Here we search 9 crystals of space group P3m1 for one with a maximum zone-centre phonon frequency without LO shift of 356.57 cm⁻¹, with a tolerance of 20.00 cm⁻¹. Each step is a PET-OMat-S calculation in UPET for a single candidate. The table below gives the mean atomic mass of each candidate, which we know beforehand.

| candidate | mean atomic mass (u) |
|---|---|
| Hf3Fe8W | 97.17 |
| Si5Ge3C4 | 33.86 |
| Zn3BeTe4 | 89.44 |
| Zn5HgSe2S4 | 67.81 |
| ZrSi7C8 | 23.99 |
| MgHgTeSe | 107.87 |
| Zr3V3C4 | 47.45 |
| AgRhIr2 | 148.81 |
| Al2InBi3 | 132.62 |

Among crystals of space group P3m1, earlier results show that the maximum zone-centre phonon frequency without LO shift is mostly lower when the mean atomic mass is higher. This guides our choice of candidate.

The first candidate is MgHgTeSe, and its maximum zone-centre phonon frequency without LO shift comes out as 233.07 cm⁻¹. Too low. The next candidate should have a lower mean atomic mass, so we take Zn3BeTe4, at 89.44 u, and get 450.29 cm⁻¹. If the mean atomic mass and the result were linked by a straight line, the target would sit at about 97.39 u. We choose Hf3Fe8W, whose mean atomic mass of 97.17 u is closest, and get 335.22 cm⁻¹. The search is now finished, and it has not found the crystal we were after. From the rule behind the search and the values computed so far, the mean atomic mass should fall between 89.44 u and 97.17 u. Checking the remaining candidates shows that none of them is in this range. The nearest result came from Hf3Fe8W, at 335.22 cm⁻¹.